**Finding the biaxial strain in the (0001) plane that gives Rh2Ir (CdI2 type) a chosen Fermi velocity**

For Rh2Ir (CdI2 type), a Fermi velocity of 5.253 ×10⁵ m/s is targeted, with a tolerance of 0.009 ×10⁵ m/s. The biaxial strain in the (0001) plane is varied, and each setting is calculated with PBE in VASP 6.6.1. The available runs cover the settings -2.4, -1.6, -0.8 and 0 %. No other setting can be run.

The initial setting is 0 %. It gives 5.184 ×10⁵ m/s. The first run was made at an extreme setting. Its result was too low. This left only the settings on one side as candidates. The next choice was −0.8 %, which gave 5.255 ×10⁵ m/s. With this result, the target of 5.253 ×10⁵ m/s is met within the tolerance. The search is complete.